Which of 8 crystals of the NiAs type has a lattice parameter c of 7.41 Å, to within 0.09 Å? The lattice parameter c is calculated with r2SCAN+D3(BJ) in VASP 6.6.1, one candidate at a time. Each candidate's mean atomic mass is available in advance, and the values are set out below.

```
candidate  mean atomic mass (u)
CdS                          72
GaS                          51
GaTe                         99
InTe                        121
BeS                          21
AsS                          53
LuS                         104
GeC                          42
```

We are guided by earlier results for crystals of the NiAs type: within this group, a higher mean atomic mass mostly goes with a larger lattice parameter c.

The search opens with GeC, which gives 5.16 Å. To bring the value up, we move to InTe, whose mean atomic mass of 121 u is higher. Its result is 7.59 Å. The straight line through the last pair of results reaches the target at a mean atomic mass of about 115 u. We therefore take LuS, whose mean atomic mass is 104 u, and find 6.68 Å. After three runs, the position is as follows. The search rule and the values already obtained place the wanted mean atomic mass between 104 u and 121 u, yet no remaining candidate lies within those limits. The nearest we came was InTe, with 7.59 Å.